Among 8 crystals of space group P6_3/mmc that contain germanium, one with a longitudinal speed of sound of 4.5 km/s, within 0.1 km/s, is wanted. The calculations are done with PET-OMat-S in UPET, candidate by candidate.

The following table shows the known mean atomic mass of each candidate.

| candidate | mean atomic mass (u) |
|---|---|
| Fe3GeC2 | 44.03 |
| MnPtGe | 107.55 |
| GdCrGe3 | 85.43 |
| Ge | 72.63 |
| YCdGe | 91.32 |
| Nb4GeC3 | 60.04 |
| YMgGe | 61.95 |
| CrNiGe | 61.11 |

Earlier results for crystals of space group P6_3/mmc that contain germanium show that those with a higher mean atomic mass mostly have a lower longitudinal speed of sound. We use this to guide the choice of the next candidate.

First, we calculate YCdGe. The result is 3.9 km/s. The value lies below the target. We therefore choose a crystal with a lower mean atomic mass, namely GdCrGe3 (85.43 u), which gives 4.5 km/s. Since this is close enough to 4.5 km/s, we have found the crystal and stop here after two runs.